**Matching a target formation energy within a set of crystals that contain tin**

Which of 10 crystals that contain tin has a formation energy of −1.32 eV/atom, within 0.10 eV/atom? To answer this, we run PBEsol+D3(BJ) calculations in VASP 6.6.1, one candidate at a time.

The table below lists the known mean atomic mass of each candidate.

\begin{tabular}{lr}
\hline
candidate & mean atomic mass (u) \\
\hline
SiGe2Sn3 (P3m1) & 88.25 \\
Ge7Sn (Pmm2) & 78.39 \\
SiSnPb8 (Cm) & 180.44 \\
SrSnO3 (Pnma) & 50.87 \\
SnC (zinc blende) & 65.36 \\
Mg3ZnSn2O8 (R-3m) & 35.98 \\
SnO2 (R32) & 50.24 \\
SrSnO3 (cubic perovskite) & 50.87 \\
SnS2 (CdI2 type) & 60.94 \\
ZnSnN2 (P-6m2) & 53.03 \\
\hline
\end{tabular}

The choice follows a trend from earlier results. In crystals that contain tin, the formation energy is mostly higher when the mean atomic mass is higher.

For the first candidate, ZnSnN2, we obtain 0.63 eV/atom.

This is above the target, so we pick a crystal with a lower mean atomic mass next: Mg3ZnSn2O8, with a mean atomic mass of 35.98 u. It gives −2.22 eV/atom.

We fit a straight line to the last two results and obtain a mean atomic mass of about 41.36 u for the target. The closest remaining candidate, SnO2 with 50.24 u, gives −1.31 eV/atom.

The search stops here, after three runs, because this crystal meets the target closely enough.